Aim: find the biaxial strain in its plane at which SnO (single layer) has a minimum direct gap of 3.68 eV, within 0.01 eV. Calculations with HSE06 in VASP. Before these calculations, each structure was relaxed with LDA. Available settings for the runs: -1, -0.5, 0, +0.5 and +1 %. No other values can be run.

Starting at 0 %, the result is 3.77 eV. Above target. To find the direction, a second run at -0.5 %: 3.74 eV. A linear estimate gives about -1.50 %. Run at -1 %, nearest possible: 3.69 eV. That meets the target 3.68 eV within tolerance. Search stopped after three runs.